Here we search 10 crystals that contain platinum for a maximum zone-centre phonon frequency without LO shift of 166 cm⁻¹, allowing 6 cm⁻¹. The calculations use optB86b-vdW in VASP and treat one candidate at a time.

Each candidate comes with a known mean atomic mass, listed here.

| candidate | mean atomic mass (u) |
|---|---|
| LiPt (CsCl type) | 101.0 |
| NbPt2 (I4/mmm) | 161.0 |
| PtS2 (CdI2 type) | 86.4 |
| Pt2Si (antifluorite) | 139.4 |
| LiIn2Pt (Heusler) | 107.9 |
| LiCd2Pt (Heusler) | 106.7 |
| NiPt2Sn (P4/mmm) | 141.9 |
| TaPt2 (I4/mmm) | 190.4 |
| LuPt3 (Cu3Au type) | 190.1 |
| PtTe2 (CdI2 type) | 150.1 |

For crystals that contain platinum, earlier results suggest a simple trend: the mean atomic mass and the maximum zone-centre phonon frequency without LO shift tend to move in opposite directions, so a higher mean atomic mass mostly means a lower maximum zone-centre phonon frequency without LO shift. We let this trend guide the search. The calculation for LiCd2Pt comes first and gives 309 cm⁻¹. Since the value is too high, the next candidate should have a higher mean atomic mass. We take NbPt2, with 161.0 u, which gives 174 cm⁻¹. We are above the target, and a crystal with a higher mean atomic mass comes next: LuPt3, at 190.1 u. Its result is 168 cm⁻¹. The result lies within the tolerance, which makes this the crystal sought. No further candidates need to be checked.